We search among 11 films that contain indium for one with a band gap of 1.196 eV within 0.060 eV, computing one candidate after the other with r2SCAN in the unnamed code.

Earlier calculations supply the mean nearest-neighbour distance for all candidates. We list them in the table below.

| candidate | crystal structure | film | mean nearest-neighbour distance (Å) |
|---|---|---|---|
| AlGaInAs3(010) | – | 10 Å, As at the surface | 2.4881 |
| InP(110) | zinc blende | 22.8 Å | 2.5445 |
| AlInBiAs(11-20) | R3m | 20.1 Å | 2.5702 |
| In8Cu3Ag3Sn4(100) | – | 10 Å, Sn at the surface | 2.7372 |
| AlIn6(100) | C2/m | 11.7 Å | 3.0753 |
| AlGa3InP5(11-20) | R3m | 7.8 Å | 2.3523 |
| InCdSbS(11-20) | R3m | 8.8 Å | 2.5887 |
| ScAlIn2N4(010) | Cm | 8.5 Å | 1.9684 |
| Ga2In3As5(11-20) | R3m | 6.3 Å | 2.5167 |
| AlGaIn4As6(010) | Cm | 6.3 Å | 2.5404 |
| AlIn4Sb5(010) | Cm | 6.9 Å | 2.7689 |

Among films that contain indium, a larger mean nearest-neighbour distance mostly goes with a smaller band gap, according to earlier results. This guides our choice of candidates.

A first calculation for AlInBiAs(11-20) yields 0.413 eV. The value lies below the target, so the next candidate has a smaller mean nearest-neighbour distance: AlGa3InP5(11-20) at 2.3523 Å, giving 1.618 eV. Fitting a straight line to the last two results places the target at a mean nearest-neighbour distance of about 2.4286 Å. AlGaInAs3(010), at 2.4881 Å, is the closest of those left, and its result is 1.154 eV. The result satisfies the target 1.196 eV, so the search ends here. It takes three runs.